Here the question is at what pressure the density of AlGa2InSb4 (Cm) comes to 5.3 g/cm³ within 0.1 g/cm³, and it is answered by PBEsol calculations run in GPAW. Runs are restricted to 0, 1.5, 3, 4.5 and 6 GPa.

Starting at 6 GPa, the calculation yields 5.8 g/cm³.

It is known that pressure raises the density. With the current value too high, 3 GPa is chosen next and yields 5.6 g/cm³.

Joining the last two runs by a straight line gives an estimate of about -1.5 GPa, and the closest setting that can be used, 0 GPa, gives 5.3 g/cm³.

Since this is within the tolerance, no further runs are needed, and the search is complete after three runs.